## Screening of crystals that contain gallium for a wanted refractive index

Which of 11 crystals that contain gallium has a refractive index of 2.53, within 0.04, is determined with PBEsol in VASP, the refractive index being calculated for one candidate at a time.

The minimum direct gap of each candidate is known from earlier calculations and is listed below.

| candidate | structure | minimum direct gap (eV) |
|---|---|---|
| GaAlN2 | P4/mmm | 2.20 |
| AlGa2P3 | I-4m2 | 1.66 |
| AlGa3O6 | R3 | 3.48 |
| AlGaCu2O4 | Pnnm | 1.50 |
| AlGa2InP4 | Amm2 | 1.31 |
| TaGaO4 | P2/c | 3.61 |
| AlGaCu2O4 | P2/m | 1.47 |
| ScGaBi2O6 | R-3 | 2.73 |
| AlGaS5 | I-4 | 2.15 |
| AlGa2InO6 | P-3m1 | 2.21 |
| Al2GaBN4 | Pmm2 | 2.92 |

For crystals that contain gallium, a larger minimum direct gap has mostly been found together with a lower refractive index. The next candidate is chosen on this basis. AlGa2InO6 is calculated first and yields 2.03. As the value is too low, AlGa2InP4 is calculated next, its minimum direct gap being smaller at 1.31 eV. The result is 3.19. A minimum direct gap of about 1.82 eV is estimated for the target by a straight line through the last two points. AlGa2P3, with 1.66 eV, comes nearest and yields 3.13. The result exceeds the target, and a candidate with a larger minimum direct gap is therefore chosen, namely GaAlN2 (2.20 eV). It yields 2.55. The target is met by this crystal, so no further candidates are examined.